**Finding the biaxial strain in the (0001) plane that gives SiGe3 (R3m) a chosen mean nearest-neighbour distance**

For SiGe3 (R3m), we search for the biaxial strain in the (0001) plane that gives a mean nearest-neighbour distance of 2.412 Å within 0.001 Å. The calculations use PBEsol in GPAW 26.7.0. Only the settings -2.25, -1.5, -0.75 and 0 % are open to calculation.

At −2.25 %, the first run yields 2.396 Å. The value so far is too low. Since stretching a crystal usually moves its atoms apart, the next run moves to −0.75 %, which gives 2.412 Å. This is close enough to the target of 2.412 Å, which ends the search after two runs.